Task: find the share of Se replaced by S that brings the formation energy of GeSe2 (Fdd2) to -0.2775 eV/atom (tolerance 0.0060 eV/atom). Method: PBEsol, program: GPAW. Admissible settings: 0, 25, 41.7, 75 and 100 %. No intermediate values can be computed.

First run: 25 %, result -0.2582 eV/atom. Too high. To find the direction, a second run follows at 0 %, with the result -0.2281 eV/atom. From the last two runs, a straight line puts the target near 41 %. Taking the closest setting, 41.7 %, gives -0.2773 eV/atom. The result lies within the tolerance, and the search stops here, after three runs.